Among 12 films that contain tantalum, one with a density of states near the Fermi level of 0.809 states/eV per atom within 0.010 states/eV per atom is sought. Candidates are calculated one after another using PBE in VASP. Each candidate's mean nearest-neighbour distance has been determined in earlier calculations. The values are as follows.

| candidate | crystal structure | film | mean nearest-neighbour distance (Å) |
|---|---|---|---|
| TaW(010) | Cmmm | 11.5 Å | 2.761 |
| TaNi2(110) | I4/mmm | 11.2 Å | 2.534 |
| Ta2WMo2(010) | Cm | 9.1 Å | 2.697 |
| Ta2Se(100) | P4/nmm | 5.0 Å | 2.603 |
| Ta2VCN2(010) | Amm2 | 4.5 Å | 1.928 |
| ZrTaB2(10-10) | R-3m | 4.8 Å | 2.095 |
| HfTi2TaSi4(010) | – | 10 Å, Ta at the surface | 2.502 |
| TaSi2(0001) | P6_422 | 4.4 Å | 2.574 |
| Ta2Mo(001) | Fmmm | 20.4 Å | 2.716 |
| TaNbC2(10-10) | R-3m | 4.6 Å | 2.058 |
| Ta2NbSi6(001) | C222 | 13.2 Å | 2.593 |
| TaNbC(11-20) | P3m1 | 7.8 Å | 2.126 |

For films that contain tantalum, previous results show a higher density of states near the Fermi level in most cases where the mean nearest-neighbour distance is larger. This relation directs the search.

The first candidate is TaNi2(110), with a density of states near the Fermi level of 0.583 states/eV per atom. A result below the target calls for a crystal with a larger mean nearest-neighbour distance. The next candidate, TaW(010) (2.761 Å), gives 0.809 states/eV per atom. This crystal is therefore the one sought, and the search ends.